We sought the crystal among 13 crystals that contain chlorine whose volume per atom is 17.8 Å³, within 0.5 Å³. The volume per atom was calculated for one candidate at a time with PBE+D3(BJ) in CP2K. The table below gives the known mean atomic mass for each candidate.

| candidate | mean atomic mass (u) |
|---|---|
| KNa2SbCl6 (P4/m) | 42.0 |
| Cs2InAgCl6 (Fm-3m) | 70.1 |
| NaMgHCl2 (P2/m) | 23.8 |
| Ba2Cl3F (Pmc2_1) | 66.7 |
| NaLi3Cl4 (Pm-3m) | 23.2 |
| GaCuCl4 (P2/m) | 45.8 |
| CsClO3 (R3m) | 43.3 |
| GaTeCl (Pnnm) | 77.6 |
| K2ClF (Pma2) | 33.2 |
| SnPbNCl (R3m) | 93.8 |
| Ca2CuCl2O2 (I4/mmm) | 35.2 |
| NaBCl4 (Cmcm) | 29.3 |
| ZnHgCl4 (P-4m2) | 68.0 |

The search is guided by a trend seen in earlier results for crystals that contain chlorine. In these, a higher mean atomic mass is mostly accompanied by a larger volume per atom.

The first calculation, for KNa2SbCl6, gave 30.8 Å³.

To lower the result, the next candidate needed a lower mean atomic mass. NaLi3Cl4, with 23.2 u, gave 17.6 Å³.

It is therefore the crystal that was looked for. The search required two runs.